Using Quantum ESPRESSO with PBE, we search for the biaxial strain in the (111) plane at which the strain normal to the plane of MgO (rock salt) equals -0.83 % to within 0.08 %. Only the following settings can be computed: -2.4, -1.2, +1.2 and +2.4 %.

We start with -2.4 % and obtain 0.79 %.

We know that a crystal that is stretched in a plane usually gets thinner across it. With the current value too high, this points to +1.2 % as the next setting, and the run there gives -0.39 %.

Fitting a straight line to the last two points, we expect the target at roughly +2.5 %. The closest available choice, +2.4 %, yields -0.79 %.

Since this falls within the tolerance, the search ends after three runs.